Crystals that contain boron: screening by Debye temperature

The aim is to find which of 13 crystals that contain boron has a Debye temperature of 470.33 K, within 20.00 K. The Debye temperature is calculated for one candidate at a time with r2SCAN in VASP 6.6.1. The following table gives the known mean atomic mass of every candidate.

| candidate | mean atomic mass (u) |
|---|---|
| BP (zinc blende) | 21 |
| InB3N4 (P-43m) | 25 |
| AlBAsN (P3m1) | 32 |
| BSb (zinc blende) | 66 |
| GaBN2 (P-4m2) | 27 |
| BAs (zinc blende) | 43 |
| Cd3BN3 (P4/mmm) | 56 |
| B2SbAs (R3m) | 55 |
| B2AsP (P-4m2) | 32 |
| GaBP2 (P3m1) | 36 |
| BN (zinc blende) | 12 |
| MoB2 (P6/mmm) | 39 |
| Ta2WB6 (R-3m) | 68 |

Earlier results for crystals that contain boron show that a higher mean atomic mass mostly goes with a lower Debye temperature. This tendency guided the choice of candidates.

The search begins with GaBP2, which gives 621.02 K.

The result lies above the target, so BAs, whose mean atomic mass is higher at 43 u, is calculated next. It yields 700.50 K.

The calculation for BAs moved the result away from the target, in contradiction to the rule of thumb. The mean atomic mass alone does not decide the outcome, and further candidates are calculated. To lower the result, a candidate with a higher mean atomic mass is selected: B2SbAs (55 u), giving 562.18 K.

A straight line through the last two results puts the target at a mean atomic mass of about 63 u. Of the remaining candidates, BSb comes nearest, with 66 u, and gives 482.54 K.

This crystal is therefore the one sought.